### Finding the biaxial strain in the (100) plane that gives ScTaO4 (P2_1) a chosen band gap

The question here is at which biaxial strain in the (100) plane the band gap of ScTaO4 (P2_1) reaches 2.915 eV, to within 0.010 eV. We answer it with LDA calculations in SIESTA. The calculations can only be run at the following settings: 0, +1.5, +3 and +4.5 %.

To start, we try 0 %, which gives 3.059 eV. With the starting setting at one extreme and its result too high, the remaining options all lay in one direction. Following that direction, +3 % was run next and gave 2.909 eV. This meets the target within the tolerance, and the search stops here. All together, two runs were made.